# A crystal with a set bulk modulus, sought among crystals that contain indium

Among 12 crystals that contain indium, one with a bulk modulus of 36 GPa, within 5 GPa, is to be found. Candidates are calculated one at a time with PBE in the unnamed code. Known formation energy of the candidates, from previous calculations:

| candidate | structure | formation energy (eV/atom) |
|---|---|---|
| ScGaIn2O6 | R3 | -2.063 |
| InAgSe2 | I-42d | -0.424 |
| GaInTe3 | P6_3/mmc | -0.101 |
| GaInO3 | P6_3/mmc | -1.688 |
| Li2InPt | F-43m | -0.573 |
| In2SiGeO7 | Cm | -1.902 |
| V2In4O7 | P-3m1 | -1.686 |
| GaInSe2 | P4/mmm | -0.389 |
| In3SbAs2 | Pm | -0.184 |
| Al3In3Sb2AsP3 | Pmm2 | -0.276 |
| AlIn2As2P | Imm2 | -0.323 |
| Al3In3Bi3As2P | Cm | -0.116 |

The choice was guided by earlier results for crystals that contain indium: where the formation energy is higher, the bulk modulus is mostly lower.

1. The first candidate is In2SiGeO7, with a bulk modulus of 130 GPa.
2. Since the last value exceeds the target, a candidate with a higher formation energy is chosen. InAgSe2 (-0.424 eV/atom) gives 45 GPa.
3. Linear estimate: a formation energy of about -0.268 eV/atom. Nearest remaining candidate: Al3In3Sb2AsP3, at -0.276 eV/atom. Result: 55 GPa.
4. The result for Al3In3Sb2AsP3 moved away from the target, against the rule of thumb. So the formation energy is not all that counts. The search continues. To bring the result down, GaInTe3 is calculated next, with a higher formation energy of -0.101 eV/atom. It gives 39 GPa.

This crystal meets the target. The search was completed in four runs.